Task: find the biaxial strain in the (0001) plane at which the density of La2ScIn9 (P-3m1) reaches 6.941 g/cm³ within 0.010 g/cm³, using SevenNet-l3i5 calculations in SevenNet 0.13.0. The search is restricted to the settings 0, +1, +2 and +3 %.

At 0 %: 7.168 g/cm³.
The current value is too high. As stretching a crystal usually lowers its density, +2 % is the setting to try next. It gives 7.023 g/cm³.
A straight line through the last two runs reaches the target near +3.1 %. The nearest available setting, +3 %, gives 6.947 g/cm³.
This matches 6.941 g/cm³ within the tolerance. The search ends after three runs.